Finding the strain along [010] under uniaxial stress that gives GeSn (Pmm2) a chosen volume per atom

The aim is to find the strain along [010] under uniaxial stress at which GeSn (Pmm2) has a volume per atom of 28.248 Å³, within 0.010 Å³. The runs use GFN1-xTB in tblite 0.8.0. Calculations are available only at -3, -2, -1 and 0 %.

The search starts at 0 %. This gives 28.335 Å³. So far the value was too high. The search moved to -1 % because stretching a crystal usually gives it more volume. This run gave 28.253 Å³. The result lies within the tolerance. No further runs were needed.